Tuning the minimum optical phonon frequency of MoGe2 (I4/mmm) by biaxial strain in the (001) plane

At which biaxial strain in the (001) plane does MoGe2 (I4/mmm) have a minimum optical phonon frequency of 171.1 cm⁻¹, within 0.6 cm⁻¹? We answer this question with PBE calculations in CP2K 2026.2. The calculations are possible at -1, -0.5, 0, +0.5 and +1 % and at no other setting.

We start at 0 % and obtain 174.2 cm⁻¹.

We are above the target but cannot yet tell which way to go, so we run at +0.5 % as well. This gives 171.0 cm⁻¹. The result falls within the tolerance, so no further run is needed.